Which of 15 crystals of space group Pmn2_1 that contain oxygen has a mean nearest-neighbour distance of 1.81 Å, within 0.02 Å? The mean nearest-neighbour distance is calculated with PBEsol in VASP, one candidate at a time.

Known values of mean atomic mass for all candidates are as follows.

\begin{tabular}{lr}
\hline
candidate & mean atomic mass (u) \\
\hline
Li3AsO4 & 20 \\
LaYSc2O6 & 41 \\
MgBi2O6 & 60 \\
Na2CoGeO4 & 30 \\
Li3PO4 & 14 \\
MgCdGe2O6 & 38 \\
MgZnO2 & 30 \\
AlHO2 & 15 \\
RhIrO4 & 60 \\
TiWO4 & 49 \\
VWO5 & 45 \\
LaYV2O6 & 43 \\
LaNbO4 & 49 \\
YNbO4 & 41 \\
Li3SbO4 & 26 \\
\hline
\end{tabular}

Among crystals of space group Pmn2_1 that contain oxygen, a higher mean atomic mass has mostly gone with a larger mean nearest-neighbour distance in earlier results. The search uses this as a guide. Starting with Na2CoGeO4, the mean nearest-neighbour distance comes out as 1.91 Å. Li3AsO4 follows, as its mean atomic mass of 20 u is lower and the last result was too high. The result is 1.80 Å. With the target of 1.81 Å met within the tolerance, this crystal is the one that was looked for.